We search for the share of Sn replaced by Si that brings the density of K2SnO3 (Pnma) to 3.910 g/cm³, with a tolerance of 0.040 g/cm³. Each run uses PBEsol in VASP. The calculations can be set up for the following settings and no others: 0, 25, 50, 75 and 100 %.

The first run, at 100 %, gives 3.051 g/cm³. The first result, taken at an end of the range, was too low. This leaves only one direction open. Running with 50 % gives 3.505 g/cm³. A straight line through the last two points hits the target at about 5 %. At 0 %, the closest available, we obtain 3.896 g/cm³. This meets the target of 3.910 g/cm³ within the tolerance, and the search stops.

For reference, the runs described so far appear below in the order they were made.

| share replaced (%) | density (g/cm³) |
|---|---|
| 100 | 3.051 |
| 50 | 3.505 |
| 0 | 3.896 |